## Adjusting the biaxial strain in the (0001) plane to obtain a chosen volume per atom for ScInN2 (R-3m)

The aim of this part is to find the biaxial strain in the (0001) plane at which the volume per atom of ScInN2 (R-3m) reaches 11.720 Å³, to within 0.040 Å³, using PET-OMAD-S calculations in UPET 0.3.1. Only the settings -2.4, -1.2, 0, +1.2 and +2.4 % were available for the runs.

I started with a run at 0 %, which gives 11.838 Å³. It is known that stretching a crystal usually gives it more volume. As the current value was too high, this pointed towards -2.4 %, and that run returned 11.444 Å³.

The last two runs give a straight line that meets the target at roughly -0.7 %, and the run at the closest available setting, -1.2 %, gives 11.638 Å³. Neither -1.2 % nor 0 % meets the tolerance, although the target of 11.720 Å³ lies between their results and the two settings are neighbours. The closest result is 11.638 Å³, from -1.2 %. Drawing a straight line between both results gives about -0.7 % for the target.